Goal: find the biaxial strain in the (001) plane that gives Ti3N2O3 (Cmc2_1) a volume per atom of 12.07 Å³, to within 0.02 Å³. Method: PBE in Quantum ESPRESSO 7.5. Only 0, +0.8, +1.6 and +2.4 % can be used as settings.

At 0 %, the first run gives 11.70 Å³. The current result is too low. We know that stretching a crystal usually gives it more volume. So we move to +0.8 %. The result there is 11.82 Å³. Draw a straight line through the last two points. It hits the target near +2.47 %. The next run is at +2.4 % and gives 12.06 Å³. The tolerance is met, and no further run is needed.